The strain along [1-100] under uniaxial stress is varied until the band gap of ZrSnSeS3 (P3m1), calculated with vdW-DF in SIESTA, lies within 0.010 eV of 0.418 eV. The structures were relaxed beforehand with PBE+D3(BJ). The choice is limited to -1.5, -0.75, 0, +0.75 and +1.5 %, since runs are possible only there.

The search starts at 0 %, which gives 0.450 eV. The result lies above the target, and one run cannot tell which way to move. Trying -1.5 % gives 0.326 eV. Since the results at -1.5 % and 0 % bracket the target, -0.75 % is tried next and gives 0.389 eV. The target of 0.418 eV falls between the results for the adjacent settings -0.75 % and 0 %, and neither is within the tolerance. Interpolation gives about -0.39 %. Of the settings available, -0.75 % is closest, with 0.389 eV.